Determination of the strain along [11-20] under uniaxial stress at which CoPtSeO (R3m) attains a given transverse strain

The transverse strain of CoPtSeO (R3m) is to be brought to 0.98 %, with a tolerance of 0.09 %, by varying the strain along [11-20] under uniaxial stress. All values are obtained from PBE calculations in VASP 6.6.1. Only a limited set of settings is available for the calculations, namely -3, -1.5, +1.5 and +3 %.

The first run, at -1.5 %, gives 0.45 %. The next setting is fixed by the observation that a crystal that is stretched in one direction usually shrinks across it. As the present value is too low, the run is made at -3 %. It gives 0.92 %. This is within the tolerance, and the search is ended.